This memo reports a search among 9 crystals that contain indium for one with a band gap of 2.5 eV, to within 0.1 eV. Candidates are calculated one after another with PBE using CP2K. Earlier calculations give the volume per atom for every candidate, as listed below.

| candidate | structure | volume per atom (Å³) |
|---|---|---|
| Li2ScInO4 | I-4m2 | 11.0 |
| MgTiIn2N4 | P-6m2 | 13.8 |
| Li2AlInSe4 | I-4 | 25.5 |
| Li4VInO6 | Cm | 12.1 |
| LiIn2Pd | Heusler | 18.5 |
| Y2VInO7 | Cm | 16.0 |
| YIn3 | Cu3Au type | 25.3 |
| AlGa2In3As6 | P1 | 26.8 |
| Sc2InN3 | I4/mmm | 12.1 |

As earlier results for crystals that contain indium show, a larger volume per atom usually means a smaller band gap. Candidates are chosen with this in mind.

The first candidate is Li2ScInO4, and its band gap comes out as 2.7 eV. That is too high, so a crystal with a larger volume per atom is next: Li4VInO6, with a volume per atom of 12.1 Å³. It gives 2.5 eV. Li4VInO6 meets the target with 2.5 eV, after two runs.